For LuYO3 (P3m1), we seek the biaxial strain in the (0001) plane at which the volume per atom comes to 13.35 Å³ within 0.02 Å³, using revTPSS calculations in VASP. Calculations are available only at 0, +1.2, +2.4 and +3.6 %, so the answer must be chosen from these settings.

In the first run, at 0 %, the value obtained is 12.99 Å³. Because stretching a crystal usually gives it more volume, a value that is too low calls for a move to +1.2 %. That setting gives 13.12 Å³.

A linear estimate from the last two results puts the target at about +3.3 %, so the run is made at +3.6 %, the closest setting available, and gives 13.35 Å³. The target of 13.35 Å³ is thereby reached within the tolerance, after three runs in total.